Using PBE in VASP, runs on Ag (hcp) are made at several values of biaxial strain in the (0001) plane until the mean nearest-neighbour distance comes to 2.936 Å, within 0.005 Å. Calculations could be carried out only at the following settings: -3.6, -2.4, -1.2 and 0 %.

The first run, at −2.4 %, gave 2.863 Å.

Since the value so far is too low and stretching a crystal usually moves its atoms apart, the search continued with 0 %. This run gave 2.933 Å.

This result falls within the accepted tolerance around the target of 2.936 Å. No further setting was tested.